Target phonon-limited hole mobility at 300 K in the strained plane of GaInN2 (R-3m): determination of the biaxial strain in the (0001) plane

At which biaxial strain in the (0001) plane does the phonon-limited hole mobility at 300 K in the strained plane of GaInN2 (R-3m) reach 95.50 cm²/(V s), within 4.00 cm²/(V s)? Calculations with PBEsol in Quantum ESPRESSO answer this. Mobilities combine HSE06 bands (VASP) with GGA electron–phonon couplings (Quantum ESPRESSO). The choice of setting is restricted to -3, -2, -1 and 0 %.

The first run, at −3 %, gives 105.38 cm²/(V s). With the first run at an extreme setting giving too high a value, the search can continue on one side only. It continues with −2 %, which gives 87.58 cm²/(V s). The search ends without a match. Settings −3 % and −2 % are neighbours whose results bracket 95.50 cm²/(V s), yet both fall outside the tolerance. Closest is −2 %, at 87.58 cm²/(V s), and a straight line between the two results meets the target near −2.4 %.